### Setting the minimum direct gap of ScAl3Ga4N8 (Pm) by varying the strain along [100] under uniaxial stress

To find out at which strain along [100] under uniaxial stress the minimum direct gap of ScAl3Ga4N8 (Pm) equals 3.678 eV to within 0.007 eV, a series of mBJ calculations was run in VASP 6.6.1. The geometries were not relaxed as part of these calculations, but had been relaxed beforehand with r2SCAN. Only the settings -3, -2, -1 and 0 % were available for the runs.

A first run was made at −2 % and gave 3.731 eV. The result is above the target, but with only one run it is not clear in which direction to change the setting, so I ran a second calculation at −3 %, giving 3.679 eV. As this falls within the allowed deviation from 3.678 eV, the search stopped here, having taken two runs in total.